**A worked search: matching a target work function among films that contain germanium**

Using PBEsol in GPAW, we calculate the work function of one candidate at a time, looking among 12 films that contain germanium for one that gives 4.23 eV within 0.02 eV.

From earlier calculations, we already know the mean nearest-neighbour distance of each candidate. They are listed here.

| candidate | crystal structure | film | mean nearest-neighbour distance (Å) |
|---|---|---|---|
| HfGe2(001) | Cmcm | 9.4 Å | 2.64 |
| CoGe(100) | C2/m | 11.4 Å | 2.35 |
| Ta2NbSi3Ge3(001) | C2 | 13.3 Å | 2.56 |
| WSiGe(001) | Cmcm | 11.5 Å | 2.56 |
| NiPtGe2(010) | P2_1/m | 3.6 Å | 2.41 |
| Nb2GeS(010) | Imm2 | 6.9 Å | 2.51 |
| CoPdGe2(001) | P2_1 | 4.9 Å | 2.39 |
| RuMoGe2(100) | P2_1 | 9.8 Å | 2.47 |
| RhGe(001) | Pnma | 12.9 Å | 2.45 |
| SiGe2Pb(11-20) | R3m | 6.3 Å | 2.53 |
| YAlGe(010) | Cmcm | 10.3 Å | 2.81 |
| LaMn2Ge2(101) | I4/mmm | 11.3 Å | 2.52 |

For films that contain germanium, earlier results suggest that a larger mean nearest-neighbour distance usually goes with a smaller work function. This helps us decide which candidate to try.

1. To begin, we take Ta2NbSi3Ge3(001), which gives 4.48 eV.
2. To bring the value down toward the target, we try HfGe2(001), with a larger mean nearest-neighbour distance of 2.64 Å. The result is 4.29 eV.
3. We are above the target, so we go to YAlGe(010), whose mean nearest-neighbour distance of 2.81 Å is larger. This gives 2.55 eV.

The search is now finished, and it has not found the crystal we were after. From the rule behind the search and the values computed so far, the mean nearest-neighbour distance should fall between 2.64 Å and 2.81 Å. Checking the remaining candidates shows that none of them is in this range. The nearest result came from HfGe2(001), at 4.29 eV.